For BaCo2As2 (I4/mmm), the biaxial strain in the (001) plane is sought at which the maximum atomic spin moment equals 0.313 μB within a tolerance of 0.020 μB. The maximum atomic spin moment is calculated with PBEsol using VASP. Calculations are available only at 0, +1.5, +3 and +4.5 %.

A first calculation at +4.5 % yields 0.536 μB. A value that is too high at the very edge of the range leaves only one direction open. Accordingly, +3 % is tried next, with a result of 0.445 μB.

A straight line through the last two runs reaches the target at about +0.8 %. The nearest available setting lies at +1.5 %, where the result is 0.321 μB. This is within the tolerance of the target, and the search ends here.

The following table gives all runs in the order in which they were made.

<table>
<tr><th>strain (%)</th><th>max. spin moment of an atom (μB)</th></tr>
<tr><td>4.5</td><td>0.536</td></tr>
<tr><td>3</td><td>0.445</td></tr>
<tr><td>1.5</td><td>0.321</td></tr>
</table>